We ask at which biaxial strain in the (11-20) plane the mean nearest-neighbour distance of TiB2 (P6/mmm) reaches 1.90 Å, within 0.01 Å. We answer this with SevenNet-0 calculations in SevenNet. Calculations are available only at -3, -2, -1 and 0 %.

At 0 %, the first calculation yields 1.96 Å. The result to date is too high. The next step follows from the fact that stretching a crystal usually moves its atoms apart. Setting -1 % gives 1.94 Å. We draw a straight line through the last two results. It reaches the target at about -3.0 %. At -3 %, the nearest option, we obtain 1.90 Å. At -3 %, we obtain 1.90 Å. This satisfies the target of 1.90 Å.